### Setting the effective hole mass of BN (Fmm2) by varying the number of layers

Using rev-vdW-DF2 in VASP 6.6.1, we search for the number of layers at which the effective hole mass of BN (Fmm2) equals 0.67 mₑ, give or take 0.01 mₑ. Since calculations could be done at 1, 2, 3 and 5 layers only, the question must be answered among these values.

The first run, at 1 layer, gives 0.65 mₑ. Starting from the end of the range gave a value that was too low. That leaves settings on one side only. With 2 layers the result is 0.67 mₑ. Since this is within the tolerance of the target value, the search is complete after two runs.